Matching a target formation energy within crystals that contain platinum

I search 10 crystals that contain platinum for a formation energy of -0.37 eV/atom ± 0.09 eV/atom, calculating one candidate after another with PBE+U in VASP 6.6.1.

Earlier calculations supply the following volumes per atom for the candidates.

\begin{tabular}{lrr}
\hline
candidate & structure & volume per atom (Å³) \\
\hline
GdPt4P6 & C2/c & 17.40 \\
Tm2CrPtO6 & P2\_1/c & 11.61 \\
RbNiPtF5 & Imma & 16.02 \\
Gd4Ni2PtC5 & C2/m & 15.88 \\
V4Pt3O13 & R3m & 13.97 \\
FePtGe2O6 & Cmmm & 10.83 \\
GdPt4Ge12 & Im-3 & 19.53 \\
Eu2Pt6As3 & I4\_1/amd & 19.73 \\
Sm2NiPtO6 & P2\_1/c & 12.18 \\
La3EuPt5As8 & Amm2 & 22.10 \\
\hline
\end{tabular}

Within crystals that contain platinum, earlier results link a larger volume per atom to a higher formation energy in most cases. I let this steer the search. The search begins with FePtGe2O6, with a formation energy of -1.65 eV/atom. That is too low, so I turn to a crystal with a larger volume per atom: Gd4Ni2PtC5, at 15.88 Å³. It gives -0.31 eV/atom. That puts it within the tolerance of the target, so this is the crystal sought, found after two runs.